Which of the crystals of space group P6_3/mmc has the maximum lasting d-shell moment I am after

Question for this entry: which of the 14 crystals of space group P6_3/mmc reaches a maximum lasting d-shell moment of 0.9 μB (within 0.1 μB)? Each candidate gets its own PBEsol+DMFT calculation in w2dynamics 1.1.5 on the bands of Quantum ESPRESSO 7.5. All geometries come from an earlier relaxation with PBEsol. The calculations assume a paramagnet at 600 K.

The maximum instantaneous d-shell moment for every candidate is known from previous runs. Here they are:

```
candidate  max. instantaneous moment of a d shell (μB)
CsNbCl3                                           1.67
Co3Mo                                             1.77
MnNiSi                                            2.80
MnRuGe                                            3.33
CrCoGe                                            2.81
Mn3Sn                                             2.70
BaNiS3                                            1.03
CoPd3                                             2.02
TiIn3C3                                           1.54
MnNiGe                                            3.13
TiAg3                                             1.86
InNi3                                             1.00
Co2Si                                             1.42
MnNiSn                                            3.44
```

I go by a trend among crystals of space group P6_3/mmc: a larger maximum instantaneous d-shell moment usually comes with a larger maximum lasting d-shell moment.

Starting with TiIn3C3, I get a maximum lasting d-shell moment of 0.3 μB.

That falls short, so I went to a larger maximum instantaneous d-shell moment with CoPd3 (2.02 μB): 1.9 μB.

The result is above the target, so I picked CsNbCl3, with a smaller maximum instantaneous d-shell moment of 1.67 μB. Result: 0.4 μB.

Linear estimate: maximum instantaneous d-shell moment about 1.79 μB. Nearest remaining: Co3Mo, 1.77 μB. Result: 0.2 μB.

Co3Mo went the wrong way, contrary to the rule of thumb. Clearly the maximum instantaneous d-shell moment is not the only factor. To bring the value up I chose TiAg3, whose maximum instantaneous d-shell moment of 1.86 μB is larger. Its result is 0.9 μB.

This is within tolerance, so the search ends here after five runs.